We seek the pressure at which Y2Ti2S2O5 (I4/mmm) attains a lattice parameter c of 22.267 Å, within 0.030 Å, using PBEsol calculations in CP2K 2026.2. Calculations are, however, available only at 0, 4, 8 and 12 GPa, so the answer must be drawn from these settings alone.

A first calculation at 0 GPa produces 22.794 Å.

Because pressure usually shortens the lattice parameters, a value that is too high indicates which side of the range to explore. The next run, at 8 GPa, yields 22.359 Å.

The direction was correct and the distance insufficient. A run at 12 GPa, further along, gives 22.186 Å.

Thus no available setting reproduces the target of 22.267 Å to within the tolerance. It lies between the values obtained for the adjacent settings 8 GPa and 12 GPa. The closer is 12 GPa, with 22.186 Å, and interpolating in a straight line between the two gives about 10.1 GPa.